This search varies the strain along [1-100] under uniaxial stress for CdSe (wurtzite) until its transverse strain comes within 0.1 % of −0.9 %. Each run uses MACE-MPA-0+D3(BJ) in MACE. Runs are possible only at -2.4, -1.2, +1.2 and +2.4 %.

The first try uses −2.4 % and yields 0.9 %. Because a crystal that is stretched in one direction usually shrinks across it, a value that is too high calls for a step toward −1.2 %. That run yields 0.4 %. The last two runs, joined by a straight line, point to about +1.9 %. The next run, at +2.4 %, the nearest available setting, gives −0.9 %. This meets the target of −0.9 % within the tolerance, and the search stops.